Target: a formation energy of -1.9222 eV/atom, within 0.0900 eV/atom. Candidates: 11 crystals of space group I-42d. Method: MACE-MPA-0+D3(BJ) in MACE, one candidate per run.

Known values of volume per atom from earlier calculations:

```
candidate  volume per atom (Å³)
GeO2                     16.254
ZnSnP2                   22.592
MgSiN2                   10.540
NaAlSe2                  24.828
CuInS2                   21.084
SiO2                     14.843
MgGeP2                   21.566
LiGaSe2                  22.819
GaAgSe2                  24.661
AlAgSe2                  24.304
Mg2GeO4                  12.256
```

This trend holds for crystals of space group I-42d in earlier results: a larger volume per atom mostly means a higher formation energy. It guides the next choice.

We start with LiGaSe2. It gives -0.9379 eV/atom. Since the value is too high, we try GeO2. Its volume per atom of 16.254 Å³ is smaller. The result is -1.8093 eV/atom. A straight line gives about 15.403 Å³ for the volume per atom. Among the remaining crystals, SiO2 (14.843 Å³) is nearest. The result is -2.9886 eV/atom. The search ended without a match. The results so far and the search rule place the wanted volume per atom between 14.843 Å³ and 16.254 Å³. No untried candidate falls in that range. The closest result was that of GeO2, at -1.8093 eV/atom.